Finding the pressure that gives InCuAg (P-6m2) a chosen lattice parameter a

Goal: a lattice parameter a of 4.4960 Å for InCuAg (P-6m2), within 0.0050 Å, by choosing the pressure. Method: PBEsol, run in VASP. Runs are available only at 0, 3, 6 and 9 GPa.

At 0 GPa, the first run yields 4.5721 Å.

So far the value is too high. We know that pressure usually shortens the lattice parameters. The search therefore moves to 6 GPa. The result is 4.4988 Å. The result is close enough to 4.4960 Å. The search is complete after two runs.